## Maximum atomic spin moment of MnFePdPt (Pmmm) and the pressure required for a given value

At what pressure does the maximum atomic spin moment of MnFePdPt (Pmmm) reach 3.41 μB, within 0.01 μB? Calculations with PBE in FLEUR are used to answer this. Before these calculations, the structures were relaxed with PBEsol. Results can be obtained at 0, 2.5, 5 and 10 GPa and at no other setting.

The search begins at 0 GPa, which gives 3.44 μB.

At the extreme setting used first, the value was too high. This leaves only the settings on one side to be tried. The run at 2.5 GPa gives 3.41 μB.

The setting 2.5 GPa gives 3.41 μB, which meets the target. In all, two runs were needed.